This search goes through 11 crystals of four elements until one reaches a maximum zone-centre phonon frequency without LO shift of 346 cm⁻¹ within 20 cm⁻¹. Calculations use PET-OMat-S in UPET 0.3.1, one candidate at a time.

The table lists the mean nearest-neighbour distance of each candidate, taken from earlier calculations.

| candidate | structure | mean nearest-neighbour distance (Å) |
|---|---|---|
| Pt2Sb2PCl | P2_1 | 2.54 |
| Ti2Sn2Pb3C3 | P3m1 | 2.35 |
| Hf2SiGeO8 | P-4m2 | 1.73 |
| MgZnTeSe | R3m | 2.57 |
| Cd2Pb2SeS3 | P3m1 | 2.69 |
| MgCu4SeS4 | R3m | 2.28 |
| Zn5HgTeSe5 | P3m1 | 2.52 |
| Zr3TiAl3Si | Pm | 2.84 |
| KSnAsCl2 | P-6m2 | 2.80 |
| FeCo3Si3Ge | R3 | 2.32 |
| Ni5Pd3Si2Ge2 | P3m1 | 2.40 |

Previous results for crystals of four elements show mean nearest-neighbour distance and maximum zone-centre phonon frequency without LO shift moving in opposite directions in most cases, with a larger mean nearest-neighbour distance usually paired with a lower maximum zone-centre phonon frequency without LO shift. This guides the selection. The first candidate is Cd2Pb2SeS3, with a maximum zone-centre phonon frequency without LO shift of 266 cm⁻¹. The value falls short. MgZnTeSe, with a smaller mean nearest-neighbour distance of 2.57 Å, is tried next and gives 257 cm⁻¹. The result for MgZnTeSe moved away from the target, against the rule of thumb, so the mean nearest-neighbour distance is not all that counts. Since the value is too low, we choose Ni5Pd3Si2Ge2, whose mean nearest-neighbour distance is smaller at 2.40 Å. The result is 349 cm⁻¹. This crystal matches the target of 346 cm⁻¹, and the search ends after three runs.